Goal: among 12 crystals of three elements, find one with a longitudinal speed of sound of 5.337 km/s (tolerance 0.200 km/s). Each candidate is calculated separately in UPET 0.3.1 at the PET-OMat-S level. From previous calculations, the mean nearest-neighbour distance of each candidate is listed below.

```
candidate,structure,mean nearest-neighbour distance (Å)
NiAuSb2,P-3m1,2.6826
SiSnC2,I-42d,1.9806
MnFeB2,Pmn2_1,1.9771
ZnFe2Se4,spinel,2.4291
TaAl10Cu,R-3,2.7493
NiCuRh,P3m1,2.5374
Nb2Ru3N5,R-3m,2.1338
Sc3GaN4,Pmmm,2.2136
AlCuAg,I4mm,2.6164
K3TeF,Pm-3m,2.8857
Al4PN3,P-43m,2.0046
K2ReCl6,Fm-3m,2.6385
```

Earlier results for crystals of three elements show that those with a larger mean nearest-neighbour distance mostly have a lower longitudinal speed of sound. This guides the choice.

1. The first calculation, for Al4PN3, gives 9.525 km/s.
2. Since the value is too high, a crystal with a larger mean nearest-neighbour distance is chosen next. This is AlCuAg, with 2.6164 Å, and it gives 4.420 km/s.
3. Linear estimate: target at a mean nearest-neighbour distance near 2.5065 Å. Of the remaining candidates, NiCuRh at 2.5374 Å comes closest. Result: 5.416 km/s.

It meets the target of 5.337 km/s. This is the crystal sought.